The aim was to identify, among 11 crystals that contain aluminium, a crystal whose minimum direct gap is 4.67 eV to within 0.20 eV, with each candidate calculated in turn by HSE06 in VASP 6.6.1. All calculations were carried out on structures that had been relaxed beforehand using PBEsol. For every candidate, the mean atomic mass was available beforehand and is given below.

| candidate | structure | mean atomic mass (u) |
|---|---|---|
| Al2GaInSb4 | R3m | 90.7 |
| Al5As4P | R3m | 46.6 |
| YAl2InO6 | P-3m1 | 35.4 |
| TaAlO4 | P-4m2 | 45.3 |
| NaAl2AgTe4 | I-4 | 86.9 |
| AlIn5N6 | P-4m2 | 57.1 |
| ScAlO3 | R3 | 24.0 |
| AlIn2Sb3 | I-4m2 | 103.7 |
| AlInO3 | R-3c | 38.0 |
| Al5SbAs4 | R3m | 55.6 |
| ScAlO3 | R-3 | 24.0 |

In earlier results for crystals that contain aluminium, crystals with a higher mean atomic mass mostly had a smaller minimum direct gap, which guides the selection here.

Calculated first, Al2GaInSb4 has a minimum direct gap of 0.85 eV.

Since the result falls short of the target, we moved to a lower mean atomic mass and calculated AlInO3 (38.0 u), obtaining 3.75 eV.

Being too low, this led us to a candidate with a lower mean atomic mass, namely ScAlO3 (R3) (24.0 u), for which the calculation gives 6.48 eV.

On a linear estimate, the target should be met at a mean atomic mass near 33.3 u. YAl2InO6, with a mean atomic mass of 35.4 u, is the nearest of the remaining crystals and gives 4.64 eV.

Since this lies within the tolerance, this crystal is the one that was looked for, and four runs were needed in all.